We want to find the share of O replaced by S at which CdO (rock salt) has a mean nearest-neighbour distance of 2.44 Å, allowing a tolerance of 0.02 Å. The calculations use PBEsol in VASP 6.6.1. The calculations are restricted to the following settings: 0, 25, 50, 75 and 100 %.

At 100 %, the starting point, the result is 2.70 Å.

Since the value from the first run is too high and that run already used the end of the range, every remaining candidate lies on one side. The next candidate, 75 %, gives 2.63 Å.

A straight line through the last two runs reaches the target at about 7 %. The nearest available setting is 0 %, which gives 2.35 Å.

Drawing a straight line through the two most recent points gives roughly 24 % for the target. The closest setting we can use is 25 %, and it yields 2.45 Å.

The result is close enough to the target of 2.44 Å, and the search stops after four runs.